For Cd (Pm-3m), the volume per atom is sought at which the pressure comes to 0.1 GPa, within 0.2 GPa. Each run is a calculation with BLYP in VASP. The set of settings at which calculations were possible is limited to 27.068, 28.298, 29.529, 30.759, 33.22 and 34.45 Å³.

The starting point is 27.068 Å³, for which the calculation returns 3.3 GPa. Given that the present result is too high, and given that a smaller volume means a higher pressure, the appropriate next setting is 28.298 Å³. It gives 1.9 GPa. A linear estimate from the last two runs places the target near 29.9 Å³. The closest setting that can be used is 29.529 Å³, and there the value is 0.9 GPa. A straight line through the last two results reaches the target at about 30.5 Å³. The nearest available setting is 30.759 Å³, which gives 0.1 GPa. This value meets the target of 0.1 GPa within the tolerance, so no further runs are required.